Which of the 11 crystals of four elements has a maximum zone-centre phonon frequency without LO shift of 658 cm⁻¹? A result within 30 cm⁻¹ is accepted, and the maximum zone-centre phonon frequency without LO shift is obtained for each candidate separately from PET-OMat-S calculations in UPET. Earlier calculations provide the mean nearest-neighbour distance for every candidate, as given in the following table.

```
candidate	mean nearest-neighbour distance (Å)
LaScBi2O6 (R3)	2.2166
Na5Sb5P6H2 (Cm)	2.4731
Zn2CdHgS4 (P3m1)	2.4304
CoPtSiGe (P2_1)	2.4089
Ti4AlGeC2 (P-6m2)	2.2933
Rb2SrPbBr6 (P2_1/c)	3.1417
Sc2MnSiN4 (P-6m2)	1.9951
TiVMnRu (P4mm)	2.5531
Al2B2AsN3 (P3m1)	1.7271
InNiCuPd (F-43m)	2.6686
MnFeCoPd (Pmmm)	2.5823
```

Earlier results for crystals of four elements show a tendency for a larger mean nearest-neighbour distance to go with a lower maximum zone-centre phonon frequency without LO shift, and this tendency guides the search.

The search is begun with TiVMnRu, for which 360 cm⁻¹ is obtained. The value lies below the target. A candidate with a smaller mean nearest-neighbour distance is therefore needed, and Ti4AlGeC2, with 2.2933 Å, is calculated, giving 639 cm⁻¹. Since the target of 658 cm⁻¹ is met within the tolerance, this crystal is taken as the answer.